# Finding the biaxial strain in the (001) plane that gives FeCo3 (Pmm2) the wanted in-plane stress

This section looks for the biaxial strain in the (001) plane that brings the in-plane stress of FeCo3 (Pmm2) to 1.6 GPa within 0.3 GPa. Each run is a rev-vdW-DF2 calculation in VASP. You can pick from -1, -0.5, +0.5 and +1 %, and no other settings are possible for the runs.

At +1 %, our first calculation gives 3.0 GPa. It helps to remember that more stretching needs more tensile stress. Our value is too high, so +0.5 % is the next setting on the right side, and it gives 1.6 GPa. That is close enough to 1.6 GPa, and the search ends after two runs.